At which biaxial strain in the (11-20) plane does the strain normal to the plane of SiGe3 (R3m) reach 1.009 %, within 0.100 %? Calculations with PBEsol in GPAW 26.7.0 answer this question. Runs are restricted to -2.4, -1.2, +1.2 and +2.4 %, and no intermediate settings can be computed.

Starting at +1.2 %, the calculation yields -0.537 %. So far the value is too low. Since a crystal that is stretched in a plane usually gets thinner across it, the next setting lies on the side that corrects this, and -2.4 % gives 1.330 %. With the target bracketed by -2.4 % and +1.2 %, the run at -1.2 % follows, giving 0.618 %. The search ends without a match. Between -2.4 % and -1.2 %, which are neighbours among the available settings, the target of 1.009 % is bracketed, yet both results miss the tolerance. The nearer one belongs to -2.4 % (1.330 %), and linear interpolation puts the target at about -1.9 %.